We search for the biaxial strain in the (0001) plane that brings the Fermi velocity of ScNbC2 (R-3m) to 5.44 ×10⁵ m/s. The tolerance is 0.01 ×10⁵ m/s. All runs use PBE in the unnamed plane-wave code. The settings available for runs are -0.5, 0, +0.5 and +1 %, and no others.

The first run, at 0 %, gives 5.56 ×10⁵ m/s. The value is above the target. The direction is not yet known, so a second run follows at −0.5 %. It gives 5.66 ×10⁵ m/s. By a linear estimate, the target lies at about +0.60 %. The next run is at +0.5 %, the nearest available setting. It yields 5.45 ×10⁵ m/s. This is within the tolerance of the target, 5.44 ×10⁵ m/s. The search ends here, after three runs.